Among 11 crystals that contain tellurium, a crystal is sought with a Young's modulus of 31 GPa, within a tolerance of 2 GPa. The Young's modulus of each candidate is calculated in turn with r2SCAN+rVV10, using the unnamed plane-wave code.

Earlier calculations provide the volume per atom for every candidate, as given in the following table.

\begin{tabular}{lrr}
\hline
candidate & structure & volume per atom (Å³) \\
\hline
Te2C & Pa-3 & 35.27 \\
Ge2Te & P2\_1/m & 27.74 \\
Sn3PbTe4 & Pm-3m & 32.36 \\
PbTe & rock salt & 34.17 \\
Ge7SnTe4 & Cm & 28.67 \\
GeTe & Pnma & 26.96 \\
W2Te3S & Cm & 23.97 \\
Bi5AsTe3Se3 & P3m1 & 31.01 \\
Bi2Te2Se & R-3m & 32.96 \\
SnTe & rock salt & 31.71 \\
WTeSe & P6\_3mc & 22.98 \\
\hline
\end{tabular}

Earlier results for crystals that contain tellurium show that those with a larger volume per atom mostly have a lower Young's modulus, and this guides the choice of candidates. The search begins with SnTe, whose Young's modulus is calculated to be 78 GPa. Since the value exceeds the target, the next candidate should have a larger volume per atom. The choice falls on Te2C (35.27 Å³), which gives 9 GPa. A straight line through the preceding two results meets the target at a volume per atom of approximately 34.13 Å³. The candidate closest to this is PbTe, with 34.17 Å³, and it yields 68 GPa. The search concluded without a result after three runs. Taken together with the guiding criterion, the computed values indicate a volume per atom between 34.17 Å³ and 35.27 Å³ for the sought crystal, but no untried candidate lies within that range. Of the crystals studied, Te2C came nearest, with 9 GPa.